The question for FeNiW4B4 (C2/m) is at which biaxial strain in the (100) plane its in-plane stress reaches 19.160 GPa, within 2.000 GPa. I am answering it with PBEsol calculations in VASP. My runs are restricted to -3, -1.5, +1.5 and +3 %.

At +1.5 % I get 9.772 GPa. The value so far was too low. Since more stretching needs more tensile stress, I moved to +3 %, on the side this points to, and obtained 18.362 GPa. This result lies within the tolerance, and I ended the search at this point.